## Screening crystals that contain boron by elastic constant C44

Task: find, among 10 crystals that contain boron, a crystal whose elastic constant C44 is 165.47 GPa (tolerance 6.00 GPa). Method: PBE, program: unnamed code, one candidate per run.

The following table lists the volume per atom of each candidate, known from earlier calculations.

| candidate | structure | volume per atom (Å³) |
|---|---|---|
| InBP2 | P3m1 | 18.380 |
| Zr3NbB8 | P6/mmm | 10.008 |
| AlBPN | P3m1 | 11.638 |
| B2PN | P3m1 | 8.861 |
| GaBP2 | P3m1 | 16.040 |
| Mg6Zn2BN | P4/mmm | 17.439 |
| LaGaB2O6 | R3 | 12.039 |
| AlBP2 | P3m1 | 16.144 |
| GaBP2 | R3m | 16.102 |
| In2BSb2P | P3m1 | 26.831 |

Earlier results for crystals that contain boron show that those with a larger volume per atom mostly have a lower elastic constant C44. This guides the choice of the next candidate.

First candidate: AlBPN, with 80.40 GPa. The last result is too low, so the next candidate has a smaller volume per atom: B2PN, with 8.861 Å³. It gives 166.21 GPa. The tolerance is met, and the search ends with this crystal.